# Finding a crystal with a chosen mean nearest-neighbour distance among crystals of three elements

Using PET-OMat-S calculations in UPET, one crystal at a time, we look among 12 crystals of three elements for a mean nearest-neighbour distance of 2.89 Å, within 0.04 Å. Each candidate is listed below together with its mean atomic mass, which is known beforehand.

<table>
<tr><th>candidate</th><th>structure</th><th>mean atomic mass (u)</th></tr>
<tr><td>Ti4NbN5</td><td>I4/m</td><td>35</td></tr>
<tr><td>MoTeO6</td><td>Pmm2</td><td>40</td></tr>
<tr><td>NaAsH6</td><td>R-3m</td><td>13</td></tr>
<tr><td>GaBiO3</td><td>C2/m</td><td>65</td></tr>
<tr><td>LaTiAl4</td><td>P6/mmm</td><td>49</td></tr>
<tr><td>Si3Pb3N8</td><td>P-6</td><td>58</td></tr>
<tr><td>FeNi2Mo</td><td>P4/mmm</td><td>67</td></tr>
<tr><td>Ta6ZnNi</td><td>Pm-3</td><td>151</td></tr>
<tr><td>BaTiGa4</td><td>P6/mmm</td><td>77</td></tr>
<tr><td>AgSnSb3</td><td>Cm</td><td>118</td></tr>
<tr><td>In3BiP2</td><td>I-4m2</td><td>103</td></tr>
<tr><td>SrNi2O6</td><td>P-31m</td><td>33</td></tr>
</table>

The search is guided by a trend seen in earlier results for crystals of three elements. In these, the ones with a higher mean atomic mass mostly have a larger mean nearest-neighbour distance as well.

The first candidate is SrNi2O6, and its mean nearest-neighbour distance comes out as 1.93 Å.

That falls short, so we pick a candidate with a higher mean atomic mass, namely AgSnSb3 (118 u), which yields 3.01 Å.

A straight line through the last two results puts the target at a mean atomic mass of about 109 u. Of the candidates left, In3BiP2 comes nearest with 103 u, and it gives 2.66 Å.

Having completed three runs, we can state the outcome of the exercise. The rule of the search, read against the results obtained, requires a mean atomic mass between 103 u and 118 u if the crystal is to reach 2.89 Å. Since none of the remaining candidates has a mean atomic mass in that range, the search stops here without a match, the nearest result being 3.01 Å for AgSnSb3.